# Dependence of the volume per atom of SiC (P3m1) on biaxial strain in the (11-20) plane

We searched for the biaxial strain in the (11-20) plane at which the volume per atom of SiC (P3m1) equals 11.01 Å³ to within 0.04 Å³. All runs used BEEF-vdW as implemented in VASP. The calculations are limited to -1.5, 0, +1.5 and +3 %.

The starting point was 0 %, which gave 10.45 Å³. So far the result is too low. It is known that stretching a crystal usually gives it more volume. The search therefore moves to +1.5 %. There the value is 10.72 Å³.

The last two runs define a straight line that meets the target at roughly +3.1 %. The nearest setting we could use was +3 %, and it gave 11.01 Å³. This lies within the tolerance of the target value. No further runs are needed.

The table below lists all runs described above in the order in which they were performed.

| strain (%) | volume per atom (Å³) |
|---|---|
| 0 | 10.45 |
| 1.5 | 10.72 |
| 3 | 11.01 |